### Search across crystals that contain tellurium for a given band gap

Among 12 crystals that contain tellurium, we look for one whose band gap lies within 0.100 eV of 2.529 eV. The calculations use the unnamed code at the HSE06 level, one candidate at a time. Before these calculations, all structures had been relaxed with r2SCAN. The table below gives the known mean atomic mass of every candidate.

| candidate | structure | mean atomic mass (u) |
|---|---|---|
| MgTe | P4_2/mnm | 76.0 |
| CaTe | NiAs type | 83.8 |
| Zn5Hg2Te6Se | Imm2 | 112.3 |
| Hg5Te4Se | R3m | 159.2 |
| HgPbTeSe | Pmm2 | 153.6 |
| InTe | I4/mcm | 121.2 |
| Cd3Te2S | P3m1 | 104.1 |
| Mg2TeSe | P4/mmm | 63.8 |
| LiInTe2 | P3m1 | 94.2 |
| CrTe | NiAs type | 89.8 |
| InTlTe2 | I4/mcm | 143.6 |
| Li2YSbTe3Se | Pm | 85.8 |

In earlier results for crystals that contain tellurium, crystals whose mean atomic mass is higher mostly have a band gap that is smaller. This trend steers the search.

The calculation for HgPbTeSe, the first candidate, yields a band gap of 0.403 eV. The result lies below the target. We therefore move to a lower mean atomic mass and try CaTe (83.8 u), which gives 2.462 eV. This crystal meets the target of 2.529 eV, which concludes the search after two runs.